### Search over pressure for a given volume per atom of Sr2HfSnO6 (C2/m)

Using GPAW with PBEsol, a series of runs is made to locate the pressure at which the volume per atom of Sr2HfSnO6 (C2/m) matches 13.420 Å³ to within 0.040 Å³. The available runs are restricted to 0, 4, 8 and 12 GPa.

The search begins at 12 GPa, where the value is 12.563 Å³. The value so far is too low. Since pressure lowers the volume per atom, the next setting lies on the side this indicates, and 8 GPa gives 12.811 Å³.

A straight line through the last two runs reaches the target at about −1.8 GPa. The nearest available setting is 0 GPa, which gives 13.396 Å³. The target is reached to within tolerance, and the search ends.